We sought the strain along [0001] under uniaxial stress at which the density of Fe2S3 (R-3c) reaches 4.982 g/cm³ to within 0.008 g/cm³, using r2SCAN calculations in GPAW. Runs are available at -3, -1.5, 0, +1.5 and +3 % and at no other settings.

At 0 %, the initial run gave a value of 5.008 g/cm³. The next setting, +3 %, was selected on physical grounds: the value so far was too high, and stretching a crystal usually lowers its density. This run gave 4.926 g/cm³. The last two results, joined by a straight line, point to about +1.0 %. A calculation at the nearest available setting, +1.5 %, gave 4.967 g/cm³. No setting met the tolerance. The target of 4.982 g/cm³ lies between the results for 0 % and +1.5 %, which are neighbouring settings, but neither result is close enough. The nearer of the two is +1.5 %, with 4.967 g/cm³, and linear interpolation between them places the target at about +1.0 %.

The following table gathers every run mentioned in this section, arranged in the order in which each was made.

\begin{tabular}{lr}
\hline
strain (\%) & density (g/cm³) \\
\hline
0 & 5.008 \\
3 & 4.926 \\
1.5 & 4.967 \\
\hline
\end{tabular}